**Finding a target formation energy among crystals that contain bismuth**

The task was to find a crystal with a formation energy of -0.4344 eV/atom, within 0.1000 eV/atom, among 16 crystals that contain bismuth. Calculations used PBEsol in VASP 6.6.1, one crystal after another. We started from earlier results. The table gives the volume per atom for each candidate.

| candidate | structure | volume per atom (Å³) |
|---|---|---|
| InBiSb2 | P-4m2 | 39.1 |
| HfTiCuBi3 | Pmm2 | 21.9 |
| Ce2BiO2 | I4/mmm | 20.2 |
| LuBi2 | Cmce | 28.3 |
| Ca3Ag3BiP2 | P-6 | 21.2 |
| VPb2BiO6 | Amm2 | 16.7 |
| Pd3Bi2Se2 | R-3m | 20.9 |
| KRu2BiO6 | P4/mmm | 11.9 |
| Ba2LaCu2BiO7 | Pmm2 | 14.8 |
| YBiO3 | P3m1 | 14.3 |
| ScTiAlBiO6 | R3 | 11.3 |
| BaNi2Bi2O8 | R-3 | 16.0 |
| TiAlBi2O6 | Fm-3m | 11.4 |
| LaTi2BiO6 | R32 | 12.0 |
| Na4AuBiS4 | C2/m | 24.0 |
| AlBiO4 | P6_3mc | 25.8 |

For crystals that contain bismuth, earlier data linked volume per atom and formation energy. A larger volume per atom mostly came with a higher formation energy. That guided which candidate we tried. InBiSb2 was calculated first. The formation energy was 0.1738 eV/atom. That was too high. So a crystal with a smaller volume per atom came next: LuBi2, with 28.3 Å³. It gave -0.4778 eV/atom. This was the one. It met the target of -0.4344 eV/atom, and the search ended after two runs.